There are 9 crystals that contain tungsten to choose from. We want one with a Fermi velocity of 4.66 ×10⁵ m/s, give or take 0.20 ×10⁵ m/s. We calculate one candidate at a time with PBEsol in Quantum ESPRESSO. The crystal structures were relaxed with PBE before these calculations.

Below is the known mean atomic mass for each candidate.

| candidate | structure | mean atomic mass (u) |
|---|---|---|
| TaWC2 | P3m1 | 97.20 |
| AgIrW2 | Pmm2 | 166.94 |
| IrW | P4/mmm | 188.03 |
| WGe2 | I4/mmm | 109.70 |
| TaW2 | Fmmm | 182.88 |
| AlWN2 | P3m1 | 59.71 |
| TaW | CsCl type | 182.39 |
| Ta3W | Cmmm | 181.67 |
| TaWN2 | Imm2 | 98.20 |

Earlier results for crystals that contain tungsten show a trend. Those with a higher mean atomic mass mostly have a higher Fermi velocity. I used this to choose the next candidate.

The search begins with AgIrW2. Its Fermi velocity is 3.85 ×10⁵ m/s. This is too low. So we pick a crystal with a higher mean atomic mass: IrW, with 188.03 u. It gives 7.73 ×10⁵ m/s. The last two results give a linear estimate of about 171.34 u for the mean atomic mass. Among those left, Ta3W is nearest, at 181.67 u. It gives 4.84 ×10⁵ m/s. That matches the target of 4.66 ×10⁵ m/s within the tolerance. The search ends with this crystal.